## Finding the biaxial strain in the (0001) plane that gives BN (P6_3/mmc) its target density

This memo tracks a search: for BN (P6_3/mmc), what biaxial strain in the (0001) plane brings the density to 2.507 g/cm³ within 0.009 g/cm³? Each run uses LDA in SIESTA. The settings available for runs are -2, -1, 0, +1 and +2 %, and only those.

At +2 %, the first result is 2.320 g/cm³. So far the result is too low. We know that stretching a crystal usually lowers its density, so that points to +1 % as the next setting. It gives 2.364 g/cm³.

A linear estimate from the last two points puts the target near −2.3 %, so we run the closest setting, −2 %, and get 2.510 g/cm³. Good enough: it is inside the tolerance band around 2.507 g/cm³, so no further runs are needed.